Step by step: choosing the strain along [0001] under uniaxial stress for a wanted mean nearest-neighbour distance in Mg2ZnO3 (P-3m1)

In this example we wanted to know at which strain along [0001] under uniaxial stress the mean nearest-neighbour distance of Mg2ZnO3 (P-3m1) reached 2.106 Å, within 0.001 Å. We answered this with r2SCAN+D4 calculations in the unnamed code. We could only run calculations at -1.6, -0.8, 0, +0.8 and +1.6 %, so we limited the search to these settings.

As a starting point we chose 0 %. The result was 2.098 Å. At this point the value was too low. We knew that stretching a crystal usually moves its atoms apart, so we chose +0.8 % as the next setting, on the side that this pointed to. It gave 2.102 Å. Using a linear estimate from the last two runs, we expected the target at about +1.60 %. The run at +1.6 %, the nearest available setting, gave 2.105 Å. That result fell within the tolerance of the target, and we ended the search after three runs.